Which of the crystals of space group R3m that contain nitrogen has the wanted elastic constant C44

We search 14 crystals of space group R3m that contain nitrogen for an elastic constant C44 of 103.53 GPa, with a tolerance of 6.00 GPa. Candidates are calculated one by one using PET-OMat-S in UPET 0.3.1.

Known values of the formation energy from earlier calculations are given for all candidates in the table below.

| candidate | formation energy (eV/atom) |
|---|---|
| TiNb4CN4 | -1.019 |
| HfVCN | -1.043 |
| Zr3HfCN3 | -1.622 |
| B2PN | -0.305 |
| Al5B2N7 | -1.134 |
| Al2In3P4N | -0.251 |
| TiMoCN | -0.757 |
| Ga4Sb2PN | 0.027 |
| Al2InB2N5 | -0.587 |
| GaInSbN | 0.111 |
| Zr2Nb3C2N3 | -1.121 |
| Nb3CN | -0.701 |
| Y2Sc4AlN7 | -1.726 |
| Sc2AlGa2N5 | -0.999 |

Among crystals of space group R3m that contain nitrogen, a higher formation energy has mostly gone with a lower elastic constant C44 in earlier results. The search uses this to choose candidates.

We start with Nb3CN and obtain an elastic constant C44 of 84.11 GPa. Since the value is below the target, the next choice is Sc2AlGa2N5, whose formation energy is lower at -0.999 eV/atom. The result is 87.69 GPa. We need a higher value and therefore a lower formation energy. The next candidate, Al5B2N7 (-1.134 eV/atom), yields 106.08 GPa. This crystal is the one that was looked for, and the search ends.